For Ni (fcc), we want to find the share of Ni replaced by Pd at which the Poisson's ratio comes to 0.3056, within 0.0040. We answer this with calculations using PET-OMat-S in UPET. We cannot choose any setting we like here. The only ones we can run are 0, 25, 50, 75 and 100 %.

We begin at 50 %. This first run gives 0.3335. So far the value is too high. To learn which way to move, we need a second point, and we take it at 25 %. The result is 0.3135.

The last step went the right way but not far enough, so the next run is at 0 %, further on. It gives 0.3042. We have reached 0.3056 within the tolerance, and the search ends here.